Which of 16 crystals of two elements has a density of 3.49 g/cm³, within 0.50 g/cm³? We calculate the density one candidate at a time with r2SCAN in VASP. Each candidate's mean atomic mass is available beforehand:

```
candidate     structure  mean atomic mass (u)
AuSb2              Pa-3                   147
TaNb             P4/nmm                   137
HfGe          NiAs type                   126
NbRu               R-3m                    97
OsSe2            rutile                   116
Sr2Si      antifluorite                    68
MnCo2         CdI2 type                    58
Pt2Si          P6_3/mmc                   139
Ni3Au        Cu3Au type                    93
Hf8N5             P-4m2                   115
ZrMo2       cubic Laves                    94
PtMo            WC type                   146
TiAl3              Cmmm                    32
PtAs2              Pa-3                   115
CoSi          rock salt                    44
NdS           rock salt                    88
```

Earlier results show that crystals of two elements with a higher mean atomic mass mostly have a higher density. The selection follows this trend.

1. For AuSb2, the first candidate, the density is 9.59 g/cm³.
2. Too high. A lower mean atomic mass is needed, so NdS (mean atomic mass 88 u) is calculated, giving 6.08 g/cm³.
3. The linear estimate is a mean atomic mass of about 44 u. CoSi, whose mean atomic mass is 44 u, comes nearest and gives 5.83 g/cm³.
4. Since the value lies above the target, we turn to TiAl3, whose mean atomic mass is lower at 32 u. It gives 3.35 g/cm³.

This is the crystal sought, found after four runs.